## Searching crystals that contain titanium for a wanted formation energy

The task is to find, among 12 crystals that contain titanium, a crystal whose formation energy is −1.8132 eV/atom within 0.1000 eV/atom. The calculations use PBEsol in VASP. They are done one candidate at a time.

For each candidate, earlier calculations provide the volume per atom. These values are collected below.

```
candidate      structure  volume per atom (Å³)
HfTi2NbO8             Cm                 12.95
TiMoC               P31m                 12.29
ZrTiWSi6              P2                 14.38
Hf3Ti2NbN6          Amm2                 10.64
Ba2SrHfTi2O9        Cmmm                 12.91
ZrTiCu              I4mm                 16.74
Ba4Ti3SnS12         I4mm                 22.54
TiGeO4              Cmmm                  9.93
TiW7               P-4m2                 15.91
TiCu2HgTe4         I-42m                 28.10
TiO            NiAs type                  9.35
TiV3Co2Pd2Si4         Pm                 12.84
```

Earlier results on crystals that contain titanium help here. Where the volume per atom is larger, the formation energy is mostly higher. The next candidate is chosen on this basis. The first candidate is TiV3Co2Pd2Si4. Its formation energy comes out as −0.6734 eV/atom. We are above the target. We pick a crystal with a smaller volume per atom. That is TiO, with 9.35 Å³, and it gives −2.6114 eV/atom. Drawing a straight line through the last two results gives about 10.79 Å³ for the volume per atom. Of those left, Hf3Ti2NbN6 (10.64 Å³) is nearest: −1.8337 eV/atom. This is the crystal we were looking for. Its result matches the target, −1.8132 eV/atom.